For BaF2 (fluorite), the biaxial strain in the (111) plane giving a mean nearest-neighbour distance of 2.704 Å within 0.002 Å is sought by calculation (PET-OMat-S, UPET 0.3.1). Runs can be set up at -3, -2, -1 and 0 %. Intermediate settings are not possible.

Initial setting 0 %. Result: 2.720 Å. The value is too high. Stretching a crystal usually moves its atoms apart, so the search moves to -2 %, which gives 2.687 Å. A straight line through the last two runs reaches the target at about -1.0 %. Nearest available setting -1 %: 2.703 Å. The target was 2.704 Å, and this result is within tolerance. Done.